Pressure and the minimum direct gap of Cs2CuBiCl6 (Fm-3m): locating a target value

Find the pressure for which the minimum direct gap of Cs2CuBiCl6 (Fm-3m) equals 1.90 eV, within 0.02 eV. The calculations use PBEsol and run in GPAW 26.7.0. Calculations are available only at 0, 2, 4 and 8 GPa.

We start at 0 GPa. The result is 1.76 eV. Step 2. The value from the first run is too low. That run used an end setting, so all remaining settings lie on one side of it. We take 4 GPa next. The result is 1.98 eV.

A linear estimate from the last two runs gives about 2.5 GPa. The nearest available setting is 2 GPa. There we get 1.89 eV. This is within the tolerance, so the search ends.